Finding the share of Ag replaced by Li that gives Ag2PtH2 (Immm) the wanted volume per atom

Here we search for the share of Ag replaced by Li that gives Ag2PtH2 (Immm) a volume per atom of 9.7 Å³, within 0.1 Å³. Each run is a calculation with PBEsol in GPAW. For this question, the runs are limited to 0, 25, 50, 75 and 100 %. Other settings cannot be computed here.

Our first run is at 50 %. It gives 10.7 Å³.
Too high. To see which way the value moves, we need a second run, this time at 0 %. It gives 11.4 Å³.
Since the value moved away from the target, the next run is at 75 % instead, on the other side. It gives 10.1 Å³.
With a straight line through the two latest results, we expect the target near 98 %. The nearest setting we have is 100 %, and there we get 9.7 Å³.
Good, that lies within the tolerance of the target value. The search ends here.

For an overview, the following table collects all the runs in the order they were carried out.

```
share replaced (%)	volume per atom (Å³)
50	10.7
0	11.4
75	10.1
100	9.7
```